**Finding the biaxial strain in the (100) plane at which RbReO4 (I4_1/a) reaches a set density**

Using PBEsol in the unnamed code, runs at several settings of biaxial strain in the (100) plane are made until the density of RbReO4 (I4_1/a) lies within 0.010 g/cm³ of 4.896 g/cm³. At settings other than 0, +1, +2 and +3 %, no runs are possible.

The first run, at 0 %, gives 4.963 g/cm³.
The value so far is too high. Since stretching a crystal usually lowers its density, the next setting is +1 %, which gives 4.914 g/cm³.
Right direction, too short a step: +2 % is tried next and gives 4.866 g/cm³.
The target of 4.896 g/cm³ lies between the results for +1 % and +2 %, which are neighbouring settings, but neither result is within the tolerance. The closest is +1 %, with 4.914 g/cm³. A straight line between the two results reaches the target at about +1.4 %.